Among 9 crystals that contain boron, the aim is an effective electron mass of 0.508 mₑ (tolerance 0.030 mₑ). Candidates are calculated one by one using PBEsol in CP2K 2026.2.

The candidates and their band gap, as obtained in earlier calculations, are:

| candidate | structure | band gap (eV) |
|---|---|---|
| InB3N4 | P-43m | 3.33 |
| B2PN | P-4m2 | 0.30 |
| AlIn2BN4 | Cm | 0.65 |
| AlBN2 | C2 | 2.55 |
| Al2B3PN4 | Imm2 | 0.74 |
| B8Sb4As3P | I-4m2 | 0.69 |
| B4PN3 | P-43m | 1.56 |
| Al4GaIn2BN8 | Cm | 1.95 |
| Nb2B2SO7 | Cm | 1.03 |

The choice of the next candidate follows a trend seen in earlier results for crystals that contain boron: a larger band gap mostly accompanies a larger effective electron mass.

For B8Sb4As3P, the first candidate, the effective electron mass comes out as 0.299 mₑ. This is too low, so a crystal with a larger band gap follows: Nb2B2SO7, with 1.03 eV. It gives 1.760 mₑ. From a straight line through the latest two points, the target corresponds to a band gap of about 0.74 eV. We calculate Al2B3PN4 (0.74 eV), the closest match, and obtain 0.503 mₑ. This crystal meets the target of 0.508 mₑ within the tolerance, so the search stops here.